We sought, among 15 crystals that contain silicon, one with a Debye temperature of 538.87 K, within 20.00 K. The Debye temperature was calculated for one candidate at a time, using PET-OMat-S in UPET.

Each candidate's mean atomic mass, known in advance, appears in the table below.

| candidate | mean atomic mass (u) |
|---|---|
| VW2Si6 (Immm) | 65.2 |
| Si5Ge8Sn3 (Cm) | 67.3 |
| NbSi4C5 (R3m) | 26.5 |
| Cr3Si (Fm-3m) | 46.0 |
| ZrHfSi3Ge (Cm) | 71.1 |
| Cr2Co2SiGe (P-6m2) | 53.8 |
| Si3P4 (P6_3/m) | 29.7 |
| SiC5N8 (R-3m) | 14.3 |
| FePtSiGe (P2_1) | 87.9 |
| Pt2SiGe (Pmma) | 122.7 |
| SiSn (P2_1) | 73.4 |
| VW2Si6 (C2/m) | 65.2 |
| CoNiRuSi6 (I4mm) | 43.0 |
| HfZn4Si2GeN8 (P1) | 42.6 |
| NbWSiC (Pmm2) | 79.2 |

In earlier results for crystals that contain silicon, those with a higher mean atomic mass were mostly found to have a lower Debye temperature, and the candidates were selected accordingly. Starting with SiSn, we obtain a Debye temperature of 256.19 K. With the value below the target, we turned to HfZn4Si2GeN8, whose mean atomic mass is lower at 42.6 u, giving 548.53 K. Accordingly, this is the crystal being sought, found after two runs.